Finding the strain along [001] under uniaxial stress at which ZrHfSiGeO8 (I-4) reaches a set density

I want the strain along [001] under uniaxial stress that brings the density of ZrHfSiGeO8 (I-4) to 7.001 g/cm³, within 0.004 g/cm³, and I find it through PBEsol calculations in ABINIT 10.8.3. Calculations can be run at -2.4, -1.6, -0.8 and 0 %, but not at values in between or beyond these.

The run at 0 % comes first and gives 6.911 g/cm³. So far the result has been too low. Stretching a crystal usually lowers its density, which is why I chose -1.6 % for the next run. The result was 6.971 g/cm³. From the last two runs, a linear estimate gives roughly -2.40 %. I use -2.4 %, as close as the settings allow, and get 6.999 g/cm³. That is within the tolerance, so the search stops here.

All runs described so far are summarized below, listed in the order they were made.

```
strain (%)  density (g/cm³)
0                     6.911
-1.6                  6.971
-2.4                  6.999
```